Target: band gap of Pb7Se3S4 (R-3m) equal to 0.343 eV (tolerance 0.020 eV). Varied: strain along [11-20] under uniaxial stress. Method: PBE, CP2K. Runs exist for -3, -2, -1 and 0 % only. Other settings are not covered.

The search starts at 0 %, which gives 0.455 eV. -2 % is run second. The first run used an extreme setting and gave too high a value, which leaves only settings on one side. The value for -2 % is 0.287 eV. Fitting a straight line to the last two results puts the target near -1.3 %. The run at -1 %, the closest available setting, gives 0.374 eV. The target 0.343 eV is bracketed but not met. The results for -2 % and -1 %, two neighbouring settings, both miss the tolerance. -1 % is the closer of the two, with 0.374 eV. A linear fit through both results meets 0.343 eV at about -1.4 %.